The biaxial strain in the (001) plane at which Pt2NCl (P-4m2) reaches the wanted density

The aim was a density of 11.590 g/cm³ for Pt2NCl (P-4m2), within 0.020 g/cm³, by adjusting the biaxial strain in the (001) plane. All runs were PBE calculations in Quantum ESPRESSO 7.5. Bear in mind that the only settings available for runs are -1.6, -0.8, 0, +0.8 and +1.6 %.

Starting at +1.6 %, I obtained 11.404 g/cm³. Because stretching a crystal usually lowers its density, a value that is too low tells you which side of the range to search. I therefore went to 0 % and got 11.585 g/cm³. That falls within the tolerance, so no further runs were needed.